The task is to find the thickness of a film with (100) faces at which GeO2 (rutile) has an ionisation energy of 9.97 eV, to within 0.01 eV. The calculations use HSE06@PBE in GPAW. All structures were first relaxed with PBE. Only then were the listed properties calculated, with a different method. Calculations are available only at the following settings: 4.5, 6.7, 9 and 11.2 Å.

At 9 Å, the starting point, the result is 9.77 eV. The value is below the target. One run alone does not show the direction, so we try 6.7 Å next and obtain 9.82 eV. The last step went the right way but not far enough, so the next run goes further, to 4.5 Å. It gives 9.97 eV. This meets the target within the tolerance, and the search stops after three runs.

Each run mentioned above appears in the table below, listed in the order of execution.

```
thickness (Å)  ionisation energy (eV)
9                                9.77
6.7                              9.82
4.5                              9.97
```